The question is at which share of La replaced by Y the density of LaAlO3 (cubic perovskite) reaches 6.50 g/cm³, within 0.05 g/cm³. We answer it with MACE-MPA-0+D3(BJ) calculations in MACE. The available runs are at 0, 25, 50, 75 and 100 % only.

We start at 25 % and get 6.26 g/cm³. Too low, and with a single point the direction is unclear. A second run at 75 % gives 5.72 g/cm³. Fit a straight line to the last two results and the target lands at roughly 3 %. At 0 %, the nearest setting, we get 6.53 g/cm³. That is inside the tolerance. No further runs are needed.